Search among 11 crystals of four elements for an estimated Vickers hardness of 6.73 GPa within 0.30 GPa, calculating one candidate at a time with PET-OMAD-S in UPET. The table gives the bulk modulus of each candidate, taken from earlier calculations.

| candidate | bulk modulus (GPa) |
|---|---|
| Si4Ge4SnC (Cm) | 83.3 |
| In5As2PN2 (R3m) | 71.9 |
| Al2Ga3BN6 (P3m1) | 202.4 |
| AlGa7Sb2As6 (R3) | 56.4 |
| Si4Ge4SnC (R3m) | 77.8 |
| Al5Ga3As4P4 (Cm) | 66.4 |
| Al2GaIn3Sb6 (P3m1) | 45.4 |
| In6SbAs3P2 (Cm) | 53.9 |
| AlIn5Sb4As2 (P3m1) | 46.3 |
| Ga2InSbAs2 (I-4m2) | 54.2 |
| Al2GaIn2N5 (I-4m2) | 164.5 |

Among crystals of four elements, a higher bulk modulus has mostly gone with a higher estimated Vickers hardness in earlier results. The choice follows this.

Start with In6SbAs3P2. Its estimated Vickers hardness is 3.75 GPa.

The value lies below the target, and a candidate with a higher bulk modulus is taken: Si4Ge4SnC (Cm) (83.3 GPa), which gives 6.82 GPa.

This crystal lies within tolerance of the target, and the search is complete.